We want the mean nearest-neighbour distance of Al2GaInS5O (P1) at 2.1415 Å, within 0.0010 Å, and need the biaxial strain in the (001) plane that gets us there. Method: PBEsol, program: the unnamed code. The available settings are limited to -3, -1.5, 0, +1.5 and +3 %, and the answer must be sought among these.

We started at +1.5 % and got 2.1605 Å. The value so far is too high. Since stretching a crystal usually moves its atoms apart, the next run uses 0 %, which gives 2.1538 Å.

A straight line through the last two runs hits the target at about -2.8 %. The nearest available setting is -3 %, which gives 2.1411 Å. That is within the tolerance, so the search stops here after three runs.